This search varies the pressure for AlIn2Sb2P (C2/m). The target mean nearest-neighbour distance is 2.6371 Å, within 0.0020 Å. Each run is a calculation with PBE in VASP. Runs are possible only at 0, 2, 4 and 6 GPa.

First run at 0 GPa. Result: 2.6691 Å. The value is too high. We know that pressure usually brings the atoms closer together. So we move to 4 GPa. The result is 2.6374 Å. This lies within the tolerance. The search is complete after two runs.